The task is to determine the biaxial strain in the (0001) plane that brings the mean nearest-neighbour distance of HfS2 (CdI2 type) to 2.543 Å, allowing a deviation of 0.001 Å. Each run is a PBE+D3(BJ) calculation in GPAW 26.7.0. Consider only 0, +0.8, +1.6 and +2.4 %, since runs at any other setting are not possible here.

The run at 0 % returns 2.541 Å.

The value so far is too low. Since stretching a crystal usually moves its atoms apart, the next setting is +1.6 %. It gives 2.554 Å.

Since the target falls between the values at 0 % and +1.6 %, we try +0.8 %, which lies in between, and obtain 2.547 Å.

No available setting meets the tolerance. The target 2.543 Å falls between the results for 0 % and +0.8 %, which are adjacent settings. The closest result is 2.541 Å, at 0 %. A straight line between the two results gives about +0.27 % for the target.